Finding the biaxial strain in the (001) plane that gives Ba2SnO4 (I4/mmm) the wanted density

For Ba2SnO4 (I4/mmm), I look for the biaxial strain in the (001) plane that brings the density to 6.701 g/cm³, with a tolerance of 0.010 g/cm³. Each run is a PBEsol calculation in the unnamed code. I can only run the calculation at the following settings: -1.6, -0.8, 0, +0.8 and +1.6 %.

A run at -1.6 % comes first, and it yields 6.838 g/cm³. My result is too high at this point. Since stretching a crystal usually lowers its density, the next setting should be -0.8 %. It gives 6.768 g/cm³. From the last two runs, a straight line suggests about -0.03 %. I take 0 %, the nearest available setting, which gives 6.699 g/cm³. With this I have reached 6.701 g/cm³ within the tolerance, after three runs in all.